The thickness of a film with (110) faces at which the mean nearest-neighbour distance of GaP (zinc blende) reaches 2.3339 Å within 0.0020 Å is sought. It is determined by PET-MAD-S 1.6+D3(BJ) calculations with UPET. Only 3.8, 7.7, 11.5 and 15.4 Å are supported as settings for new runs.

The calculation at 3.8 Å yields 2.2877 Å. A result below the target was obtained at the very first setting, which lay at one end of the range. Only one direction was therefore left open, and 7.7 Å was run next, giving 2.3245 Å. Since the target has not yet been reached in this direction, 11.5 Å is taken next, with the result 2.3288 Å. The last step went the right way but not far enough, so 15.4 Å is tried next. It gives 2.3332 Å. This is within the tolerance, and the search ends.